### Screening crystals that contain iron by net spin moment per atom

Goal of this workflow: among 14 crystals that contain iron, find one whose net spin moment per atom is within 0.06 μB of 0.76 μB. The candidates are calculated one at a time in GPAW at the RPBE level. Structure relaxation was done in an earlier step, using PBE.

Earlier calculations give the density of states near the Fermi level of all candidates, collected in the following table.

| candidate | structure | DOS within 0.2 eV of the Fermi level (states/eV per atom) |
|---|---|---|
| MnFePt2 | I-4m2 | 0.7 |
| Fe3Pd | Cu3Au type | 1.1 |
| Fe2PtRu | P4/mmm | 1.5 |
| Fe2Co3Pt3 | P-4m2 | 0.8 |
| Cr3FeSi4 | R3 | 0.7 |
| MnFeNi2 | I-4m2 | 0.7 |
| FeGe | C2/m | 0.6 |
| Fe2Co3Ni3 | P-4m2 | 0.8 |
| Fe4Co3Ni | P4/mmm | 1.0 |
| Fe4Co3Pt | P4/mmm | 0.8 |
| FeGe | P2_13 | 0.9 |
| Fe2BSb | P2_1 | 0.6 |
| MnFeNi2 | Pmmm | 0.8 |
| Fe3Pt | Cu3Au type | 1.1 |

Among crystals that contain iron, a higher density of states near the Fermi level has mostly gone with a larger net spin moment per atom in earlier results, and the search uses this to choose candidates.

1. For Fe4Co3Ni, the first candidate, we get 2.15 μB.
2. The result is above the target. Next is FeGe (C2/m), whose density of states near the Fermi level is lower at 0.6 states/eV per atom, and it comes out at 0.74 μB.

This is the crystal we were looking for, and the search ends here.